Goal: find which of 13 crystals that contain hafnium comes to a maximum zone-centre phonon frequency without LO shift of 197.06 cm⁻¹, within 10.00 cm⁻¹. I ran rev-vdW-DF2 in VASP, one candidate after another.

I collected the mean nearest-neighbour distance of the candidates from earlier calculations in this table:

\begin{tabular}{lr}
\hline
candidate & mean nearest-neighbour distance (Å) \\
\hline
HfH2 (I4/mmm) & 2.0394 \\
HfTe2 (CdI2 type) & 2.8832 \\
HfPbO3 (P4mm) & 2.1496 \\
HfPtSe2S2 (Cm) & 2.4710 \\
HfTaTe4 (P2/m) & 2.8269 \\
HfTiS4 (P-3m1) & 2.4855 \\
Hf2Se3S (P3m1) & 2.6300 \\
HfO2 (CdI2 type) & 2.0979 \\
HfSeS (P3m1) & 2.5860 \\
Hf2Si2SeS (P4mm) & 2.6351 \\
HfN (rock salt) & 2.2577 \\
HfSeS (P-3m1) & 2.5860 \\
HfSnSe2S2 (P-3m1) & 2.6361 \\
\hline
\end{tabular}

I chose the next candidate using a trend from earlier results for crystals that contain hafnium: where the mean nearest-neighbour distance is larger, the maximum zone-centre phonon frequency without LO shift is mostly lower.

I began with HfO2 and got 554.86 cm⁻¹. Above the target, so I went to a larger mean nearest-neighbour distance. HfTiS4 (2.4855 Å) gives 350.24 cm⁻¹. By a straight line through the two latest results, the target lies near a mean nearest-neighbour distance of 2.7757 Å. So next is HfTaTe4, at 2.8269 Å: 191.11 cm⁻¹. This crystal fits the target within the tolerance, and I stopped the search after three runs.